The question addressed here is which biaxial strain in the (001) plane gives Hf2Ti2VN5 (I4/mmm) a density of 8.860 g/cm³, with a tolerance of 0.020 g/cm³. The answer is obtained from MACE-MPA-0 calculations in MACE. The set of admissible settings is restricted to -1, 0, +1 and +2 %.

A first calculation is carried out at 0 %. It gives 9.107 g/cm³. The present value is too high. As stretching a crystal usually lowers its density, the appropriate next setting is +1 %. The calculation at this setting gives 8.991 g/cm³. The straight line through the two latest results crosses the target at about +2.1 %. Accordingly, the next run is made at +2 %, the closest available setting. It gives 8.873 g/cm³. This result is within the tolerance, and the search ends after three runs.

All runs discussed in this section are collected in the following table, ordered as they were made.

| strain (%) | density (g/cm³) |
|---|---|
| 0 | 9.107 |
| 1 | 8.991 |
| 2 | 8.873 |